# Screening crystals of space group I4mm for a target density

The 17 crystals of space group I4mm are searched for a density of 2.2 g/cm³, within 0.3 g/cm³, by calculating one candidate at a time with PBE in VASP 6.6.1.

Each candidate's mean atomic mass is known beforehand and listed below.

| candidate | mean atomic mass (u) |
|---|---|
| LiF | 13.0 |
| CsLiSi2 | 49.0 |
| In2SbN3 | 65.6 |
| KTaO3 | 53.6 |
| TiAl3 | 32.2 |
| VN | 32.5 |
| LiCl | 21.2 |
| YN | 51.5 |
| La2SnO4 | 65.8 |
| GaP | 50.3 |
| LiBr | 43.4 |
| IrRuSi3 | 75.5 |
| RbBr | 82.7 |
| OsTe | 158.9 |
| Sn3PbO4 | 78.4 |
| ZrWSi | 101.0 |
| Bi2TeO4 | 87.1 |

For crystals of space group I4mm, earlier results link a higher mean atomic mass mostly to a higher density. The search uses this to choose candidates.

For KTaO3, the first candidate, the density is 5.0 g/cm³. To bring the value down, LiCl with a lower mean atomic mass (21.2 u) is calculated next: 2.1 g/cm³. The value falls inside the tolerance, so the search stops with this crystal.